## A target minimum optical phonon frequency among crystals of space group Pnnm

We want a crystal among 14 crystals of space group Pnnm whose minimum optical phonon frequency is 152.8 cm⁻¹ to within 7.0 cm⁻¹. Each candidate is calculated separately with r2SCAN in VASP. Known mean nearest-neighbour distances from earlier calculations, one per candidate:

```
candidate  mean nearest-neighbour distance (Å)
CaBr2                                    2.900
CaCl2                                    2.745
RuP2                                     2.272
SrCl2                                    2.897
FeTe2                                    2.552
MgCl2                                    2.481
OsSb2                                    2.644
FeP2                                     2.236
PtO2                                     2.010
OsP2                                     2.277
NiSb2                                    2.538
NiAs2                                    2.346
FeS2                                     2.213
FeSe2                                    2.361
```

Earlier calculations on crystals of space group Pnnm show mean nearest-neighbour distances and minimum optical phonon frequencies mostly moving in opposite directions: a larger mean nearest-neighbour distance tends to come with a lower minimum optical phonon frequency. The search relies on this.

FeTe2 is calculated first and gives 116.4 cm⁻¹.

The result lies below the target. A crystal with a smaller mean nearest-neighbour distance comes next, FeSe2 (2.361 Å), and gives 152.3 cm⁻¹.

This is the crystal the search was looking for. It took two runs.